The task is to pick, from 11 crystals that contain potassium, one with a Debye temperature of 441.11 K, allowing 10.00 K either way. The Debye temperature of each candidate is calculated with PBE in SIESTA, one at a time. To guide the search, we can use the mean atomic mass of each candidate, which is already known and given in the table.

| candidate | mean atomic mass (u) |
|---|---|
| KPdF3 (cubic perovskite) | 41 |
| CsK3Cl4 (Pm-3m) | 49 |
| RbK3H4 (Pm-3m) | 26 |
| KNa3I4 (Pm-3m) | 77 |
| KCoF3 (cubic perovskite) | 31 |
| Cs3KCl4 (Pm-3m) | 72 |
| KYF4 (R-3m) | 34 |
| K2LiSb (Cmcm) | 52 |
| K2LiAlF6 (Fm-3m) | 23 |
| KTaO3 (cubic perovskite) | 54 |
| K4H3Br (Pm-3m) | 30 |

To choose among the candidates, we relied on a trend seen in earlier results for crystals that contain potassium: a higher mean atomic mass mostly goes with a lower Debye temperature.

First we calculate KYF4, which gives 373.12 K. That is too low. The next candidate should have a lower mean atomic mass, so we choose RbK3H4, with 26 u, and obtain 272.63 K. The result for RbK3H4 moved away from the target, against the rule of thumb. So the mean atomic mass is not all that counts, and we continue the search. Since we are below the target, we look for a lower mean atomic mass. For K2LiAlF6 it is 23 u, and the result is 439.46 K. With this result the crystal meets the requirement, and the search stops.